The aim is to find, among 11 crystals that contain titanium, one with a formation energy of -1.2934 eV/atom (tolerance 0.1000 eV/atom). Candidates are calculated one by one using PBE in Quantum ESPRESSO 7.5.

Previous calculations supply the mean nearest-neighbour distance of each candidate, shown in the table that follows.

<table>
<tr><th>candidate</th><th>structure</th><th>mean nearest-neighbour distance (Å)</th></tr>
<tr><td>Ti2Ag</td><td>I4/mmm</td><td>2.8440</td></tr>
<tr><td>Ti2V2CN</td><td>Pm</td><td>2.0303</td></tr>
<tr><td>BaCaTi2O6</td><td>I4mm</td><td>2.0137</td></tr>
<tr><td>BaSrTi2O6</td><td>I4mm</td><td>2.0765</td></tr>
<tr><td>HfTiN</td><td>Cmmm</td><td>2.1408</td></tr>
<tr><td>TiGe2SnO6</td><td>Pmm2</td><td>1.9723</td></tr>
<tr><td>Ti2N</td><td>R-3m</td><td>2.0771</td></tr>
<tr><td>TiTl2CdTe4</td><td>I-42m</td><td>2.8838</td></tr>
<tr><td>TiAlWMo</td><td>F-43m</td><td>2.7341</td></tr>
<tr><td>Sr3Ti2SnO9</td><td>P4/mmm</td><td>2.1381</td></tr>
<tr><td>Ba2ZrTiSe6</td><td>Pmm2</td><td>2.7277</td></tr>
</table>

Among crystals that contain titanium, a larger mean nearest-neighbour distance has mostly gone with a higher formation energy in earlier results. The search used this as a guide.

1. First candidate: TiGe2SnO6, -1.6391 eV/atom.
2. The value is below the target, so Ti2N is chosen for its larger mean nearest-neighbour distance of 2.0771 Å. Its result is -1.2609 eV/atom.

This crystal is therefore the one sought, and the search ends here.